# Determination of the strain along [110] under uniaxial stress at which Zn2GaAgSe4 (I-42m) attains a target uniaxial stress

To locate the strain along [110] under uniaxial stress giving a uniaxial stress of -0.9 GPa (within 0.2 GPa) for Zn2GaAgSe4 (I-42m), a series of PET-OMat-S+D3(BJ) calculations was run in UPET 0.3.1. The grid of settings comprised -2.4, -1.2, +1.2 and +2.4 % only.

A first calculation was made at +2.4 % and gave 1.5 GPa. The result was too high. It is known that more stretching needs more tensile stress. The search therefore moved to +1.2 %, and this run gave 0.7 GPa.

From the last two points, a linear estimate put the target at roughly -1.2 %. The closest setting, -1.2 %, was used next and gave -0.8 GPa. This agreed with the target of -0.9 GPa within the tolerance, and no more runs were needed after three runs.